This study seeks the thickness of a film with (0001) faces that brings the work function of Li2AuP (P6_3/mmc) to 1.405 eV, within 0.020 eV, by means of PBEsol calculations with the unnamed code. The available runs are restricted to settings of 3.9, 7.7, 11.6 and 15.5 Å.

The search starts at 15.5 Å and returns 1.901 eV. A result that is too high at the outermost setting leaves only one direction open. The subsequent run therefore used 7.7 Å, for which the value was 1.769 eV. The direction was right but the step too small. A run at 3.9 Å, further along, gives 1.413 eV. This value lies within the tolerance, and the search therefore ends after three runs.